### Which of the crystals of space group P6_3/mmc that contain phosphorus has the wanted density

Which of 15 crystals of space group P6_3/mmc that contain phosphorus comes to a density of 2.172 g/cm³, within 0.200 g/cm³, is found by calculating the candidates one after another with PBE in VASP 6.6.1. The mean atomic mass needs no new calculation, since it is known for every candidate. Here it is.

\begin{tabular}{lr}
\hline
candidate & mean atomic mass (u) \\
\hline
AsP2 & 46 \\
AlP & 29 \\
Ca3P & 38 \\
RbNaP3 & 40 \\
Ge2P & 59 \\
GaP2 & 44 \\
CdP3 & 51 \\
SrMgP & 48 \\
GeBP2 & 36 \\
BaCaP3 & 54 \\
AlTlP & 87 \\
PN & 22 \\
PC2 & 18 \\
CaLi3P & 18 \\
Pt2SnP & 135 \\
\hline
\end{tabular}

Previous results for crystals of space group P6_3/mmc that contain phosphorus point to a pattern. Those with a higher mean atomic mass tend to have a higher density, and this pattern steers the search.

Starting with GaP2, we find a density of 4.029 g/cm³.

This is too high, so the next candidate should have a lower mean atomic mass: PN, with 22 u. It gives 2.145 g/cm³.

This is close enough to the target of 2.172 g/cm³, so this crystal is the one the search was looking for, found after two runs.